The search covers 13 crystals that contain hafnium, with a formation energy of −1.401 eV/atom, within 0.100 eV/atom, as the aim. One candidate at a time is calculated with PBEsol in GPAW 26.7.0. Already known for each candidate is the mean atomic mass, listed as follows.

| candidate | structure | mean atomic mass (u) |
|---|---|---|
| Zr2HfC3 | Immm | 66.2 |
| ZrHf2TiS8 | I-4 | 62.7 |
| Hf3Co3SiGe2 | P-6 | 98.4 |
| CeHfO4 | C2/c | 63.8 |
| Zr2Hf2CuAu | C2/m | 133.3 |
| HfTiBr6 | Fm-3m | 88.2 |
| HfSnO4 | P-4m2 | 60.2 |
| CaHfSnPbO6 | Pmm2 | 64.0 |
| Zr3Hf2Al | R32 | 109.6 |
| HfSe2 | Pca2_1 | 112.1 |
| Zr3Hf2Pb | P-6m2 | 139.6 |
| HfFeNO | R3m | 66.1 |
| HfW2GeO8 | Immm | 62.2 |

For crystals that contain hafnium, earlier results show that a higher mean atomic mass mostly goes with a higher formation energy, and this guides the choice.

The first candidate is Zr2HfC3, with a formation energy of −0.964 eV/atom.

Since the result lies above the target, the next candidate should have a lower mean atomic mass. The choice is HfSnO4 (60.2 u), giving −2.566 eV/atom.

Drawn through the last two results, a straight line meets the target at a mean atomic mass of about 64.6 u. Nearest among those left is CaHfSnPbO6, at 64.0 u. It yields −2.383 eV/atom.

Since the result is too low, HfFeNO is taken next, with its higher mean atomic mass of 66.1 u. It gives −1.452 eV/atom.

With this value inside the tolerance, the search is complete after four runs.